Among 10 crystals that contain silicon, one with a maximum instantaneous d-shell moment of 1.746 μB, within 0.008 μB, was sought. Each candidate was calculated in turn with PBEsol+DMFT in w2dynamics. The structures used here had first been relaxed with r2SCAN. DMFT describes the paramagnet at 600 K.

Earlier calculations had already given the maximum lasting d-shell moment for every candidate, as shown in the following table.

```
candidate       structure  max. lasting moment of a d shell (μB)
Ru2SiGe              P2_1                                  0.048
Ti2CoNi2Si4          P3m1                                  0.066
NbSi2                Cmcm                                  0.075
WMoSiC               Pmm2                                  0.095
HfMoSi               Ima2                                  0.119
Ti2MoSi4Ge2          C222                                  0.087
TiPtSi       half-Heusler                                  0.000
MoSiC2                R3m                                  0.168
Ti4AlSiN2           P-6m2                                  0.081
ZrTaMoSi6              P2                                  0.016
```

In earlier results for crystals that contain silicon, those with a larger maximum lasting d-shell moment mostly also had a larger maximum instantaneous d-shell moment, and this trend guided the search. The first calculation, for TiPtSi, gave a maximum instantaneous d-shell moment of 1.573 μB. Being too low, this pointed to a crystal with a larger maximum lasting d-shell moment. The choice was Ti4AlSiN2, with 0.081 μB, and it gave 1.559 μB. The result for Ti4AlSiN2 moved away from the target, against the rule of thumb, so the maximum lasting d-shell moment was not all that mattered. The search continued. To raise the value, a larger maximum lasting d-shell moment was needed. MoSiC2, with a maximum lasting d-shell moment of 0.168 μB, came next and gave 1.750 μB. The value was within the tolerance, so this crystal was taken as the result of the search.